# Searching crystals that contain yttrium for a given mean nearest-neighbour distance

Find which of 12 crystals that contain yttrium has a mean nearest-neighbour distance within 0.040 Å of 2.554 Å. Each candidate is calculated in turn, using PBE in VASP.

For every candidate the mean atomic mass is known in advance:

```
candidate     structure  mean atomic mass (u)
YAlPdO4            I4mm                  40.9
YRh2ReSi2          Cmmm                  89.5
Y4Ti2MnCuO12        P-1                  38.1
YScAl2N4             Pm                  30.5
Y2MgAg2Sn          P3m1                  89.4
LaYFe2O6            R32                  43.5
Y2Au2GeSn          P3m1                 127.2
YSc3In2N6            Cm                  44.8
LaYBr3Cl3           P-6                  71.7
Y4S5O                Cm                  53.2
Y2AsPO8           I-4m2                  34.3
YGa2BN4              Pm                  36.9
```

We are guided by earlier results for crystals that contain yttrium: where the mean atomic mass is higher, the mean nearest-neighbour distance is mostly larger as well.

Candidate 1 is Y4Ti2MnCuO12, with a mean nearest-neighbour distance of 2.020 Å.

Too low. We therefore take LaYBr3Cl3, whose mean atomic mass is higher (71.7 u), and obtain 2.940 Å.

From the last two results, a straight line places the target at about 57.6 u in mean atomic mass. We take Y4S5O (53.2 u) and obtain 2.538 Å.

Y4S5O meets the target with 2.538 Å, after three runs.